Finding a target formation energy among crystals of space group C2

The target is a formation energy of -0.466 eV/atom, with a tolerance of 0.100 eV/atom, among 10 crystals of space group C2. Each candidate is calculated separately with MACE-MPA-0 in MACE.

Earlier calculations give the volume per atom for every candidate, listed below.

```
candidate	volume per atom (Å³)
AlCuAs2P2	19.4
Zr6TiGeO16	11.5
GePb2O6	13.8
Cu5Sn	13.6
AgAuPb3	26.8
YScTa2O8	12.0
Al5BO	17.6
Cd2Cu2Ag2GeSnSe8	26.4
Al2GaIn2As5	25.8
Cd2Ge2Sb3P	29.8
```

The choice follows a trend seen in earlier results for crystals of space group C2: those with a larger volume per atom mostly have a higher formation energy as well.

Starting with Zr6TiGeO16, the calculated formation energy is -3.260 eV/atom. That is too low, so the next pick has a larger volume per atom: Cd2Cu2Ag2GeSnSe8, with 26.4 Å³. It gives -0.350 eV/atom. The straight line through the two most recent results crosses the target at a volume per atom of about 25.8 Å³. Al2GaIn2As5, at 25.8 Å³, is the closest candidate left and gives -0.349 eV/atom. Against the rule of thumb, Al2GaIn2As5 took the value further from the target. Clearly the volume per atom does not decide everything, and the search continues. To bring the value down, the next candidate has a smaller volume per atom: AlCuAs2P2 (19.4 Å³). The result is -0.044 eV/atom. AlCuAs2P2 broke the rule of thumb and moved the result away from the target, so more than the volume per atom is involved. The search continues. To bring the value down, the next candidate has a smaller volume per atom: Al5BO (17.6 Å³). The result is -0.432 eV/atom. The value is acceptably close to -0.466 eV/atom, which makes this crystal the answer.